## Screening crystals that contain indium for a specified volume per atom

The aim is to identify, among 9 crystals that contain indium, a crystal whose volume per atom is 13.7 Å³ to within 0.6 Å³. Candidates are calculated one after another with PBE using VASP 6.6.1.

The following table gives the known mean atomic mass for all candidates.

| candidate | mean atomic mass (u) |
|---|---|
| GaIn7 (Cmmm) | 109.2 |
| GaIn3Se5S (P1) | 84.1 |
| Sc6AlInN8 (Pm) | 32.7 |
| Al4GaInAs4P2 (Pmm2) | 54.5 |
| ScInCu2 (Heusler) | 71.7 |
| In2B2SbN3 (Cm) | 51.9 |
| Ga3InAs4 (R3m) | 78.0 |
| LaInS3 (P3m1) | 70.0 |
| In6Sb5P (P-3m1) | 110.7 |

Earlier results for crystals that contain indium show that those with a higher mean atomic mass mostly have a larger volume per atom. This guides the choice of the next candidate.

The first calculation, for Sc6AlInN8, yields 11.4 Å³.

Since the result is below target, Al4GaInAs4P2 is chosen for its higher mean atomic mass of 54.5 u. It gives 23.5 Å³.

To bring the result down, a crystal with a lower mean atomic mass is chosen, namely In2B2SbN3 at 51.9 u, and it yields 16.3 Å³.

The search closes here without a result. According to the results collected and the rule used to guide the search, a crystal meeting the aim would have a mean atomic mass from 32.7 u to 51.9 u, and no untried candidate lies in this range. The closest approach, 11.4 Å³, belongs to Sc6AlInN8.